Task: find which of 8 crystals that contain niobium has an effective electron mass of 0.251 mₑ, within 0.020 mₑ. The effective electron mass is calculated for one candidate at a time with HSE06 in VASP. The geometries were taken from a previous relaxation with r2SCAN.

Earlier calculations give the following values of band gap for the candidates.

```json
[
  {"candidate": "Nb2MoO8", "structure": "Cmm2", "band gap (eV)": 2.51},
  {"candidate": "NbRhGe", "structure": "half-Heusler", "band gap (eV)": 1.36},
  {"candidate": "NbTlPt", "structure": "half-Heusler", "band gap (eV)": 1.12},
  {"candidate": "K2TaNbO6", "structure": "Cm", "band gap (eV)": 3.53},
  {"candidate": "NbInPt", "structure": "half-Heusler", "band gap (eV)": 1.04},
  {"candidate": "NbGaPt", "structure": "half-Heusler", "band gap (eV)": 1.09},
  {"candidate": "NbRhSi", "structure": "half-Heusler", "band gap (eV)": 1.16},
  {"candidate": "NbRhPb", "structure": "half-Heusler", "band gap (eV)": 1.47}
]
```

For crystals that contain niobium, earlier results link a larger band gap to a mostly larger effective electron mass. The next candidate is chosen on that basis.

1. Run 1: Nb2MoO8, 1.410 mₑ.
2. This is too high, so a crystal with a smaller band gap is next: NbGaPt, with 1.09 eV. It gives 0.176 mₑ.
3. Fitting a straight line to the last two results gives a band gap near 1.18 eV. NbRhSi, with 1.16 eV, is closest among those left and returns 0.223 mₑ.
4. This is too low, so a crystal with a larger band gap is next: NbRhGe, with 1.36 eV. It gives 0.236 mₑ.

This crystal meets the target, and no further candidates need to be checked.